### Lattice parameter c of ZrMn2 (P6_3/mmc) as a function of share of Zr replaced by Hf

For ZrMn2 (P6_3/mmc), the share of Zr replaced by Hf is sought at which the lattice parameter c equals 8.046 Å, within 0.004 Å. Calculations with PBEsol, carried out in Quantum ESPRESSO, provide the answer. The available settings are restricted to 0, 25, 50, 75 and 100 %, and no intermediate values can be computed.

At 50 %, the starting point, the result is 8.059 Å. The result lies above the target. To establish which way to move, a second run is made at 25 %, yielding 8.077 Å. Drawing a straight line through the two most recent results, one expects the target at roughly 68 %. At 75 %, the nearest setting to this, the value is 8.046 Å. The result is thus close enough to the target, and the search is complete after three runs.